### Picking one of the crystals of four elements by its band gap

The aim is to find, among 13 crystals of four elements, one with a band gap of 4.12 eV, to within 0.20 eV. Candidates are calculated one after another with r2SCAN, using GPAW 26.7.0.

Here are the formation energies of all candidates, taken from earlier calculations.

\begin{tabular}{lr}
\hline
candidate & formation energy (eV/atom) \\
\hline
Si3Ge3SnC (P3m1) & 0.2226 \\
LaTaPb2O6 (P4/mmm) & -2.0978 \\
In3AuAs2Se2 (P-4m2) & -0.3831 \\
In2SiGeO7 (Cm) & -2.1370 \\
Cd4Te2SeS (Pmm2) & -0.6486 \\
Ta3Nb3C4N2 (Pm) & -0.6315 \\
LaYCu2Sb4 (P4mm) & -0.7742 \\
HfTi2VO8 (C222) & -3.1869 \\
KHf2BiO6 (Amm2) & -2.8768 \\
Ti3Nb3Al2C4 (P3m1) & -0.8140 \\
Sr3Zr2HfO9 (Cmmm) & -3.5761 \\
Ti2SnPb3O9 (P4/mmm) & -2.1783 \\
TaWMo2N4 (Pmm2) & -0.5878 \\
\hline
\end{tabular}

Among crystals of four elements, a higher formation energy has mostly gone with a smaller band gap in earlier results. The search uses this to pick candidates.

For LaYCu2Sb4, the first candidate, the result is 0.00 eV. Since the value lies below the target, we take Sr3Zr2HfO9, whose formation energy is lower at -3.5761 eV/atom. Its result is 4.02 eV. So this crystal meets the target 4.12 eV, and no further candidates need to be checked.